We look for the strain along [100] under uniaxial stress at which the minimum direct gap of Al3GaIn2N6 (Cm) reaches 1.579 eV, within 0.010 eV, using PBEsol in VASP. The available settings are -2.4, -1.2, 0, +1.2 and +2.4 %, and runs are limited to these.

We start at 0 % and obtain 1.518 eV. This lies below the target. A second run at -2.4 % sets the direction and gives 1.610 eV. A straight line through the last two runs reaches the target at about -1.6 %. The nearest available setting is -1.2 %, which gives 1.582 eV. This lies within the tolerance of the target, so the search ends after three runs.

The runs described above are listed below in the order they were made.

```
strain (%),minimum direct gap (eV)
0,1.518
-2.4,1.610
-1.2,1.582
```